The strain along [0001] under uniaxial stress at which the uniaxial stress of SiGe3 (P-6m2) reaches 1.93 GPa, within 0.40 GPa, was sought by calculations at the r2SCAN level with GPAW. For this search, computations are limited to the settings -2, -1, +1 and +2 %.

A first calculation was made at +2 %, yielding 3.47 GPa. A value that is too high has been obtained up to this point. Since more stretching needs more tensile stress, the setting +1 % is selected next, and the result is 1.76 GPa. This lies within the tolerance, and the search is ended. Interpolation between the runs places the exact target of 1.93 GPa at about +1.10 %.